# Matching a wanted Debye temperature within crystals of space group C2

Out of 9 crystals of space group C2, we want the one with a Debye temperature of 360 K, within 10 K. Candidates are calculated in turn with PET-MAD-S 1.6, using UPET 0.3.1. Earlier calculations provide the mean nearest-neighbour distance for every candidate, listed in the following table.

| candidate | mean nearest-neighbour distance (Å) |
|---|---|
| Hf3WSi2 | 2.6239 |
| CdCu2SnSe2S2 | 2.3819 |
| HfTiN2 | 2.1632 |
| Ti2WMoSi4Ge4 | 2.5633 |
| Zn2Cu2SiSn3P8 | 2.3283 |
| Sc6GaInN8 | 2.2127 |
| Zn2Ga3InTe8 | 2.6579 |
| Ta3NbAs3P | 2.5725 |
| Ta4As3P | 2.5702 |

Among crystals of space group C2, a larger mean nearest-neighbour distance has mostly gone with a lower Debye temperature in earlier results. That guides which candidate we try.

1. First up is Zn2Ga3InTe8, which gives 202 K.
2. Below the target, so a smaller mean nearest-neighbour distance is next: Ti2WMoSi4Ge4 with 2.5633 Å. Result: 534 K.
3. Fit a straight line to the last two results and the target falls at a mean nearest-neighbour distance of roughly 2.6129 Å. We take Hf3WSi2, with 2.6239 Å, and get 361 K.

So Hf3WSi2 does it: 361 K, reached in three runs.